This memo sets out a search for the strain along [001] under uniaxial stress giving HfC (rock salt) a mean nearest-neighbour distance of 2.28 Å within 0.01 Å, using MACE-MPA-0 calculations in MACE. Runs are limited to -3, -2, -1 and 0 %, and no intermediate settings are available.

Starting at 0 %, the value obtained is 2.33 Å.

Because stretching a crystal usually moves its atoms apart, a value that is too high points towards -1 %. That setting is run next and yields 2.30 Å.

The last two runs, joined by a straight line, point to about -1.7 %. The run at -2 %, the nearest available, gives 2.28 Å.

The value falls within tolerance, which concludes the search after three runs.